Among crystals of space group Fm-3m, a crystal with the wanted formation energy

We want to find which of 11 crystals of space group Fm-3m has a formation energy of -2.272 eV/atom, within 0.080 eV/atom. We calculate the formation energy for one candidate at a time with PET-MAD-S 1.6 in UPET.

From earlier calculations, I already know the mean nearest-neighbour distance of every candidate:

| candidate | mean nearest-neighbour distance (Å) |
|---|---|
| Pt7Sn | 2.819 |
| Rb2GaAuF6 | 2.191 |
| Na6CdCl8 | 2.730 |
| Rb2InAgBr6 | 2.938 |
| K2PtBr6 | 2.748 |
| AlPb2PS6 | 2.493 |
| Cs2PbClF6 | 2.415 |
| InPt7 | 2.812 |
| Cs2TeBrF6 | 2.418 |
| CaMg3 | 3.238 |
| CdCu6Cl8 | 2.556 |

Earlier results show a trend for crystals of space group Fm-3m. When their mean nearest-neighbour distance is larger, their formation energy is mostly higher as well, so I let this guide the choice. The first candidate is Rb2GaAuF6, and its formation energy is -2.504 eV/atom. The value falls short of the target. We therefore try Cs2TeBrF6, which has a larger mean nearest-neighbour distance of 2.418 Å, and obtain -2.247 eV/atom. The search stops here, after two runs, because this crystal meets the target closely enough.